## Which biaxial strain in the (10-10) plane gives TaWC2 (R-3m) the density we want

Here's the question. At what biaxial strain in the (10-10) plane does the density of TaWC2 (R-3m) reach 15.914 g/cm³, within 0.040 g/cm³? We answer it with PBEsol calculations in CP2K. The choices are -4.5, -3, -1.5 and 0 %. Those are the only settings we can run.

Let's begin at 0 %. We get 15.325 g/cm³. Right now we are too low. Here is the physics: stretching a crystal usually lowers its density. That points to −1.5 %. The result is 15.613 g/cm³. Put a straight line through those two points. The target sits at roughly −3.1 %. We run −3 %, the nearest setting, and get 15.890 g/cm³. That is within the tolerance. We stop here.